Calculations with PBE+D3 in GPAW 26.7.0 determine which strain along [001] under uniaxial stress brings the minimum direct gap of ZnF2 (rutile) to 3.496 eV, within 0.008 eV. Runs are possible only at the following settings: -3, -1.5, 0, +1.5 and +3 %.

At +3 %, the first calculation yields 3.388 eV.
Because the starting setting lies at the edge of the range and its result is too low, the remaining settings all lie on one side. Of these, 0 % is run next and yields 3.462 eV.
Fitting a straight line to the last two results puts the target near -1.4 %. The run is made at -1.5 %, the nearest available setting, and gives 3.501 eV.
That lies within the tolerance, so no further run is needed. Total: three runs.